### Searching among crystals that contain sulfur for a chosen maximum zone-centre phonon frequency without LO shift

Among 9 crystals that contain sulfur, the task is to identify a crystal whose maximum zone-centre phonon frequency without LO shift equals 312 cm⁻¹ within 9 cm⁻¹. Each candidate in turn is calculated with r2SCAN+rVV10 in the unnamed plane-wave code.

Earlier calculations give the mean nearest-neighbour distance for each candidate, as shown in the following table.

```
candidate    structure  mean nearest-neighbour distance (Å)
GaTlSeS          P-6m2                               2.5319
TiSiS4           P-4m2                               2.2145
ZrMoS4           P-6m2                               2.4918
CrMoS4           P-6m2                               2.3450
Nb2SnS6          P-3m1                               2.5056
Zr4Te3Se3S2       P3m1                               2.7173
Hf2TeSe2S         P3m1                               2.6617
Sn2SeS            R-3m                               2.9226
GaIn3Se3S         P3m1                               2.5696
```

For crystals that contain sulfur, it is known from earlier results that the mean nearest-neighbour distance and the maximum zone-centre phonon frequency without LO shift mostly move in opposite directions: those with a larger mean nearest-neighbour distance tend to have a lower maximum zone-centre phonon frequency without LO shift. This served as a guide in choosing.

Starting with Sn2SeS, the calculated maximum zone-centre phonon frequency without LO shift is 183 cm⁻¹. As this is below the target, the next candidate is Zr4Te3Se3S2, whose mean nearest-neighbour distance of 2.7173 Å is smaller. Its calculation yields 315 cm⁻¹. This crystal therefore meets the target of 312 cm⁻¹, and no further candidates need to be examined.